The aim is to find which of 10 crystals of space group Pm that contain selenium has a bulk modulus of 26 GPa within 1 GPa. Calculations with rVV10 in the unnamed code treat the candidates one after the other.

The following table collects the formation energy of each candidate as obtained in earlier calculations.

```
candidate	formation energy (eV/atom)
Ga4Te3Se	-0.38
Sn4TeSeS2	-0.47
GeSnTeSe	-0.25
ZrTiSe5S	-0.94
Pb4TeSeS2	-0.55
ThSe2S	-1.45
Th2Se3S3	-1.50
Ge4SeS3	-0.39
ZrTiSe2S4	-1.11
ZrTiSe6	-0.90
```

The choice of candidates follows a trend seen in earlier results for crystals of space group Pm that contain selenium. In these, a higher formation energy usually comes with a lower bulk modulus. The search begins with Ge4SeS3, which yields 30 GPa. A higher formation energy should lower the result, so we calculate GeSnTeSe, with −0.25 eV/atom, and find 26 GPa. This crystal fulfils the criterion, which concludes the search.